The goal is the shear strain between [001] and [100] at which VW3S8 (Pmm2) has a mean nearest-neighbour distance of 2.3758 Å, to within 0.0005 Å. Runs use PBE+D3(BJ) in GPAW 26.7.0. Settings available for runs: 0, +1.2, +2.4 and +3.6 %. Intermediate values are not covered.

We start at 0 % and obtain 2.3826 Å. +1.2 % is tried next and gives 2.3792 Å. It was the only direction left, because the first run used an extreme setting and its value was too high.

A straight line through the last two runs reaches the target at about +2.4 %. The nearest available setting is +2.4 %, which gives 2.3759 Å. The result lies within the tolerance, and the search ends after three runs.